Among 11 crystals of the CsCl type, we look for one whose volume per atom lies within 0.60 Å³ of 24.67 Å³. The calculations use SevenNet at the SevenNet-l3i5 level, one candidate at a time. The table below gives the known mean atomic mass of every candidate.

| candidate | mean atomic mass (u) |
|---|---|
| ScRu | 73.01 |
| SrHg | 144.11 |
| FeW | 119.84 |
| CaPd | 73.25 |
| AuW | 190.41 |
| AgPb | 157.53 |
| PbSe | 143.09 |
| RuSi | 64.58 |
| RuGe | 86.85 |
| InPd | 110.62 |
| ZnNi | 62.04 |

Earlier results for crystals of the CsCl type show that those with a higher mean atomic mass mostly have a larger volume per atom, and this guides the choice of the next candidate.

1. The first candidate is RuGe, with a calculated volume per atom of 13.98 Å³.
2. As the value falls short of the target, a crystal with a higher mean atomic mass is chosen next. This is AgPb, at 157.53 u, and the result is 25.04 Å³.

This crystal meets the target of 24.67 Å³, which concludes the search after two runs.